Which of 10 crystals that contain silver has a density of 8.4 g/cm³, within 0.2 g/cm³? We calculate the density for one candidate at a time, with PBEsol in VASP.

The table below gives the mean atomic mass of each candidate, which is known in advance.

| candidate | structure | mean atomic mass (u) |
|---|---|---|
| Na3Al2AgB2S8 | C2 | 31.81 |
| NiAg | P4/mmm | 83.28 |
| CuAg3Au2Sn2 | Pm | 127.31 |
| Na4Ag4Te2SeS | I4mm | 74.14 |
| CeMg4Ag2Pt | R-3m | 81.02 |
| CuAgGeS3 | Cm | 56.70 |
| Ag2SeO4 | Fddd | 51.24 |
| GaAgHg2S4 | Pmn2_1 | 88.38 |
| CuAgRu | I4mm | 90.83 |
| AlCu2Ag | Heusler | 65.49 |

The choice follows a trend seen in earlier results for crystals that contain silver. In these crystals, the density mostly rises with the mean atomic mass. A higher mean atomic mass usually means a higher density. First up is CuAgGeS3, with a density of 4.8 g/cm³. To bring the value up, we need a higher mean atomic mass. CuAgRu has 90.83 u and gives 10.9 g/cm³. A straight line through the last two results puts the target at a mean atomic mass of about 76.84 u. Of the crystals left, Na4Ag4Te2SeS comes closest, at 74.14 u. It gives 5.5 g/cm³. A linear estimate points to a mean atomic mass near 83.10 u. The nearest remaining candidate is NiAg, with 83.28 u. Its result is 10.3 g/cm³. A linear estimate puts the ideal mean atomic mass at about 79.66 u. Among those left, CeMg4Ag2Pt is nearest with 81.02 u. It gives 6.6 g/cm³. The search has not found the crystal it was after. Its mean atomic mass should be between 81.02 u and 83.28 u, judging by the results so far and by the rule that steered the search. None of the candidates not yet tried lies there. The nearest result was for CeMg4Ag2Pt, at 6.6 g/cm³.